Of 15 crystals of space group P3m1 that contain sulfur, which reaches a band gap of 1.432 eV, within 0.040 eV? Calculations with G0W0@PBE in VASP 6.6.1 answer this, one candidate at a time. The structures used here were relaxed with PBE+D3(BJ) in advance. Known mean atomic mass of the candidates:

| candidate | mean atomic mass (u) |
|---|---|
| Hf3Se2S4 | 91.3 |
| WMoTeS3 | 83.9 |
| Al4TeSe2S | 53.2 |
| Al2Ga2Te2SeS | 70.0 |
| ZrSnSeS3 | 64.2 |
| ZrHf3Se4S4 | 89.2 |
| Al3GaTe2SeS | 64.6 |
| Hf3SeS5 | 86.1 |
| Hf4SeS7 | 84.8 |
| PtSnSe2S2 | 89.3 |
| Sn2Se3S | 84.4 |
| GaIn3S4 | 67.8 |
| Ga3InSe2S2 | 68.3 |
| Al4Te2SeS | 59.3 |
| Be3CS | 14.2 |

Among crystals of space group P3m1 that contain sulfur, those with a higher mean atomic mass have mostly had a smaller band gap in earlier results, and the search uses this.

The first candidate is Be3CS, with a band gap of 2.128 eV. This is too high, so the next candidate has a higher mean atomic mass: Al4TeSe2S, with 53.2 u. It gives 1.421 eV. This is within the tolerance, and the search stops at this crystal after two runs.